Determining the biaxial strain in the (001) plane that yields a target volume per atom in Au2Pb (cubic Laves)

For Au2Pb (cubic Laves), the biaxial strain in the (001) plane is to be found at which the volume per atom equals 20.397 Å³ within 0.010 Å³. To this end, a series of calculations is performed in SIESTA 5.4.2 with LDA. Runs were possible at -1.5, -1, -0.5 and 0 % only, and the discussion below is confined to these settings.

A first run is made at 0 %, yielding 20.561 Å³.
At -1 %, the calculation gives 20.393 Å³. This setting was selected because the preceding value was too high and because stretching a crystal usually gives it more volume.
This lies within the tolerance, and the search therefore ends after two runs.